Out of 10 crystals of space group Pnma, which has a formation energy of -0.82 eV/atom, within 0.10 eV/atom? I computed candidates one after another with PBE+U in VASP 6.6.1. Earlier calculations give the volume per atom of each candidate:

| candidate | volume per atom (Å³) |
|---|---|
| BaVBO4 | 13.21 |
| EuIrGe | 20.53 |
| EuAg2Te2 | 29.00 |
| EuAl2GeSn | 25.44 |
| EuMnSe2 | 29.20 |
| CrTlAgO3 | 14.26 |
| LaVO3 | 12.61 |
| VMnAgO4 | 13.10 |
| GdAgRh | 20.69 |
| GdNiPb | 21.93 |

Going by past results for crystals of space group Pnma, those with a larger volume per atom mostly show a higher formation energy, and the candidate is chosen accordingly.

1. First up: LaVO3, giving -3.28 eV/atom.
2. Fell short. Next, EuAg2Te2, whose volume per atom is larger at 29.00 Å³, gives -0.86 eV/atom.

It matches -0.82 eV/atom, which ends the search after two runs.